### Search over strain along [0001] under uniaxial stress for a set band gap of ZnBeS2 (P3m1)

The band gap of ZnBeS2 (P3m1) should come to 4.109 eV (tolerance 0.009 eV). The strain along [0001] under uniaxial stress is varied, and each setting is calculated with HSE06@PBE in GPAW 26.7.0. Before these calculations, all structures had been relaxed using PBEsol. We can set up runs at 0, +1, +2 and +3 % and at no other setting.

At 0 % the result is 4.224 eV. First run used the outermost setting, and the value was too high. That leaves settings on one side only. Next: +1 %, which gives 4.169 eV.

On a linear estimate the target lies at about +2.1 %. The closest setting that can be run is +2 %: 4.108 eV. This meets the target of 4.109 eV. Search ends.